Li2Te (antifluorite): the pressure required for a given band gap

It was to be found at which pressure the band gap of Li2Te (antifluorite) comes to 2.87 eV, within 0.01 eV. For this, calculations were run with r2SCAN in VASP 6.6.1. Only 0, 0.5, 1 and 2 GPa are available as settings for these runs.

The search was started at 0 GPa, where 2.91 eV was obtained. Since the first run already used an extreme setting and its value came out too high, the search could only continue in one direction. The next run was made at 0.5 GPa, which gave 2.89 eV. A straight line through the last two results gives about 1.00 GPa for the target. The nearest available setting is 1 GPa, which gave 2.87 eV. With this result the target of 2.87 eV is reached within the tolerance, and the search was ended after three runs.